We want the band gap of Ba3SrO4 (Pm-3m) to be 2.16 eV, give or take 0.01 eV. The setting we change is the strain along [001] under uniaxial stress. Each run is an optB88-vdW calculation in SIESTA. The calculations can be done at 0, +1.5, +3 and +4.5 %. No other settings are available.

The first try is at +3 %, and it gives 2.13 eV. Too low. We do not yet know which way the setting should move. A second run at 0 % gives 2.19 eV. From the last two runs, a linear estimate puts the target at about +1.5 %. We take +1.5 %, the closest available. It gives 2.16 eV. The search ends here, after three runs, since this result meets the target within the tolerance.